Searching among crystals of space group R32 for a given maximum zone-centre phonon frequency without LO shift

The goal is a maximum zone-centre phonon frequency without LO shift of 349.61 cm⁻¹, to within 20.00 cm⁻¹, among 14 crystals of space group R32. Candidates are calculated one after another with SevenNet-0 in SevenNet 0.13.0. Earlier calculations give the following mean nearest-neighbour distances for the candidates.

```
candidate    mean nearest-neighbour distance (Å)
ScInO3                                    2.1212
AlInO3                                    1.9913
YSc2InO6                                  2.0986
Au3Pb2Sb3O8                               2.2196
SrSc2ZrO6                                 2.0667
InFeO3                                    2.0824
TaNbH2O6                                  1.5467
ScGaO3                                    2.0166
SrAl2SnO6                                 1.9800
SrTiAl2O6                                 1.9110
LuAl2BiO6                                 1.9835
LaLuSc2O6                                 2.1291
NaLiNb2Se6                                2.6243
SrAl2PbO6                                 2.0115
```

The mean nearest-neighbour distance serves as a guide here, since earlier results for crystals of space group R32 show that a larger mean nearest-neighbour distance mostly comes with a lower maximum zone-centre phonon frequency without LO shift.

1. We start with ScInO3 and obtain 585.56 cm⁻¹.
2. The value exceeds the target, so the next candidate has a larger mean nearest-neighbour distance. LaLuSc2O6, at 2.1291 Å, gives 664.78 cm⁻¹.
3. LaLuSc2O6 gives a result further from the target than its mean nearest-neighbour distance would suggest. The mean nearest-neighbour distance is not all that counts, and the search goes on. Since that is too high, Au3Pb2Sb3O8, with a larger mean nearest-neighbour distance of 2.2196 Å, is next. Result: 362.39 cm⁻¹.

This is the crystal that was looked for. Total: three runs.